The volume per atom of InAs (zinc blende) should come to 29.926 Å³, give or take 0.020 Å³. We vary the strain along [111] under uniaxial stress and compute the volume per atom with PET-OMat-S in UPET. We can only run the calculations at -0.75, 0, +0.75 and +1.5 %.

A first calculation at 0 % returns 29.674 Å³. Because stretching a crystal usually gives it more volume, a result that is too low calls for a move toward +0.75 %. That run gives 29.798 Å³. A linear estimate from the last two runs points to about +1.52 %. We run the nearest setting, +1.5 %, and get 29.927 Å³. That is close enough to 29.926 Å³. The search stops after three runs.